Using the unnamed code with HSE06, 9 arsenic-doped crystals are screened one at a time for a gap between filled and empty levels of 1.006 eV, within 0.040 eV. Known values of the distance to the site's neighbours, from earlier calculations, are as follows.

```
candidate,crystal structure,defect,mean distance to neighbours (Å)
Li2O,Pnma,"As-doped, cell of 48 atoms",2.40
Ni2SiO4,spinel,"As-doped, cell of 56 atoms",1.84
LiNbO3,R3c,"As-doped, cell of 40 atoms",1.87
WSi2,P6_222,"As-doped, cell of 27 atoms",2.65
PbTiO3,P4mm,"As-doped, cell of 40 atoms",1.92
MgTe,R3m,"As-doped, cell of 42 atoms",2.69
SnO2,P4_2/mnm,"As-doped, cell of 24 atoms",2.44
Pt2Bi2O7,Fd-3m,"As-doped, cell of 44 atoms",2.49
Cu2ZnSnS4,I-4,"As-doped, cell of 32 atoms",2.50
```

For arsenic-doped crystals, earlier results link a larger distance to the site's neighbours to a smaller gap between filled and empty levels in most cases. The choice of candidates follows that trend. The first candidate is As-doped PbTiO3, and its gap between filled and empty levels comes out as 1.445 eV. That is too high, so a crystal with a larger distance to the site's neighbours is next: As-doped SnO2, with a distance to the site's neighbours of 2.44 Å. It gives 0.986 eV. The crystal meets the requirement, so no further candidates are checked. Total: two runs.